Finding the share of Ge replaced by Si that gives Ge3SnO8 (C2/m) a chosen band gap

Let us ask at what share of Ge replaced by Si the band gap of Ge3SnO8 (C2/m) equals 2.81 eV, allowing a tolerance of 0.10 eV. The answer comes from calculations with TASK, made in GPAW. The geometry of each crystal comes from an earlier relaxation with r2SCAN, which is a different method from the one used here. Calculations are available only at the following settings: 0, 33.3, 66.7 and 100 %.

A first calculation at 33.3 % yields 3.48 eV. This is too high, and a single run does not tell us in which direction to move, so a second run is made at 0 %. It gives 2.79 eV. This lies within the tolerance of the target, so the search ends after two runs. Exactly 2.81 eV would lie, by interpolation between the runs, at about 1.0 %.